I looked for the biaxial strain in the (100) plane at which Fe2Ni9Pt (P4/mmm) has a density of 10.27 g/cm³, allowing 0.01 g/cm³ either way, using EAM in LAMMPS 22 Jul 2025. As it stands, we can compute results at 0, +1.5, +3 and +4.5 % and at no other settings.

The starting point was +3 %, where the result was 10.20 g/cm³. With the result too low, I relied on the fact that stretching a crystal usually lowers its density. That points towards 0 %, which gave 10.35 g/cm³. A linear estimate from the last two runs places the target at about +1.6 %. I ran the nearest available setting, +1.5 %, and obtained 10.26 g/cm³. With this result the target is met within the tolerance, after three runs.